**Screening crystals that contain indium by band gap**

r2SCAN calculations in GPAW 26.7.0 are run on 12 crystals that contain indium, one at a time, until one shows a band gap of 0.648 eV within 0.100 eV. The table lists the known mean atomic mass of every candidate.

```
candidate           mean atomic mass (u)
AlIn2Sb3 (C222)                      104
GaInBi2 (P4/mmm)                     151
InAgSe2 (Amm2)                        95
InSnO4 (I-4m2)                        50
AlIn2AsP2 (Cm)                        66
KInP2S7 (C2)                          40
Sr2TaInO6 (P4/mmm)                    57
Ga2InAs3 (Cmc2_1)                     80
YIn5N6 (P31m)                         62
In2BN3 (P3m1)                         47
ScAlIn2O6 (R3)                        40
InCu (CsCl type)                      89
```

Among crystals that contain indium, a higher mean atomic mass has mostly gone with a smaller band gap in earlier results, and the search uses this.

For GaInBi2, the first candidate, the calculated band gap is 0.000 eV. The value is too low. Moving to a lower mean atomic mass, we take AlIn2Sb3, whose mean atomic mass is 104 u, and obtain 0.642 eV. This crystal is the one that was looked for, so the search ends after two runs.